The question here is at which biaxial strain in its plane the effective hole mass of WTeSe (single layer) reaches 0.533 mₑ, within 0.004 mₑ. We answer it with r2SCAN+D3(BJ) calculations in the unnamed plane-wave code. The available settings are limited to -2, -1, 0 and +1 %.

At 0 %, the first calculation yields 0.502 mₑ. Since the value is too low and one run shows no direction, we add a run at +1 %. It comes out at 0.478 mₑ. From a straight line through the previous two runs, the estimate is about −1.3 %. The next run is at −1 %, as near to it as we can get, giving 0.530 mₑ. This is close enough to the target, and no further runs are needed.

To close this part, the table below shows each of the runs in turn, in the order they were made.

| strain (%) | hole mass (mₑ) |
|---|---|
| 0 | 0.502 |
| 1 | 0.478 |
| −1 | 0.530 |